At which biaxial strain in the (111) plane does the band gap of SrSnO3 (cubic perovskite) come to 3.92 eV, within 0.05 eV? This is answered with calculations using GLLB-SC in GPAW. The crystal structures had been relaxed with HSE06 before these calculations. At settings other than -1.5, 0, +1.5 and +3 %, no runs could be done.

We start at 0 %, which gives 3.66 eV. This is too low, and one run does not show which way to go, so a second run is made at +1.5 %. It gives 3.30 eV. A straight line through the last two runs reaches the target at about −1.1 %. The nearest available setting is −1.5 %, which gives 3.91 eV. The difference from the target is within the tolerance, and the search was complete after three runs.